Runs with PBEsol in VASP are used to determine the biaxial strain in the (0001) plane at which LaYO3 (P3m1) has a volume per atom of 14.84 Å³, within 0.02 Å³. Calculations are available only at 0, +1, +2 and +3 %.

Starting at 0 %, the result is 14.62 Å³.

At this stage the result is too low. It is known that stretching a crystal usually gives it more volume, so the search moved to +2 %, which gave 14.85 Å³.

This meets the target within the tolerance, so the search is complete after two runs.

By interpolation, a value of exactly 14.84 Å³ corresponds to about +1.91 %.